### Determination of the pressure at which Al6Sb2P3N (P3m1) attains a prescribed change in volume per atom

Runs at different values of the pressure were performed with r2SCAN in VASP 6.6.1 in order to bring the change in volume per atom of Al6Sb2P3N (P3m1) to -6.845 %, within 0.200 %. Only the settings 1.5, 3, 4.5 and 6 GPa could be sampled in the runs.

A first run at 1.5 GPa gives -1.856 %. A value that was too high was obtained at the extreme setting used first, so that only one side of the range was left to be searched. The calculation with 4.5 GPa gave -5.282 %.

The straight line through the two latest values crosses the target at roughly 5.9 GPa. Accordingly, 6 GPa is chosen as the nearest available setting, and -6.825 % is obtained. Since the deviation from -6.845 % is within the tolerance, this setting was accepted and the search was terminated after three runs.